Screening crystals of space group Cm by Debye temperature

Among 11 crystals of space group Cm, the one with a Debye temperature of 211 K, within 9 K, is sought. The Debye temperature is calculated for one candidate at a time, with PET-MAD-S 1.6 in UPET 0.3.1.

For each candidate, volume per atom has already been calculated. The results are given in the table.

| candidate | volume per atom (Å³) |
|---|---|
| AlGaSbP | 24.5 |
| WMoBiP3 | 17.1 |
| TiCu4GeSe3S3 | 19.9 |
| Ga7AsP6 | 20.6 |
| WMoSbP3 | 16.5 |
| Mg2SeS | 24.5 |
| TaNb3As2N2 | 14.0 |
| Si7GeSn4 | 24.9 |
| TaNb3Bi2As2 | 20.1 |
| Mg7Te5SeS | 30.7 |
| WMoAsP3 | 15.4 |

The choice is guided by earlier results for crystals of space group Cm. In these, a larger volume per atom mostly went with a lower Debye temperature.

1. The first choice is Ga7AsP6, with a result of 402 K.
2. The result is too high. A larger volume per atom is therefore sought. Si7GeSn4 is chosen (24.9 Å³), and it gives 335 K.
3. Too high a value is found. Next comes Mg7Te5SeS, whose volume per atom is larger, at 30.7 Å³. The result is 216 K.

This crystal is accordingly the one looked for, and no further crystals are examined.